Using r2SCAN+D3(BJ) in the unnamed code, we search for the biaxial strain in the (0001) plane at which the maximum zone-centre phonon frequency without LO shift of MoS2 (P6_3/mmc) equals 475.9 cm⁻¹ to within 0.8 cm⁻¹. In answering this, we are restricted to the settings at which a run can be made, namely -1.6, -0.8, 0, +0.8 and +1.6 %.

At -1.6 %, the first calculation gives a value of 483.4 cm⁻¹. The first run was made at one end of the range of settings, and its value came out too high. Only settings on one side of it are left to try, so we turn next to -0.8 %, which gives 479.9 cm⁻¹.

Fitting a straight line to the last two points, we expect the target at about +0.11 %, so the next run is at 0 %, the nearest available setting. It yields 476.2 cm⁻¹. That falls within the tolerance, so no further runs are needed, and the search is complete after three runs.